Search over share of C replaced by Si for Zr3C2 (R3m), target lattice parameter c 26.44 Å within 0.10 Å, using PBEsol in CP2K. The settings are limited to 0, 7.14, 12.5 and 25 %.

At 12.5 % the result is 24.23 Å. Too low. A second run at 0 % shows which way to go. It gives 24.15 Å. The step went the wrong way, so next is 25 % on the other side: 26.44 Å. This lies within tolerance. No further runs are needed.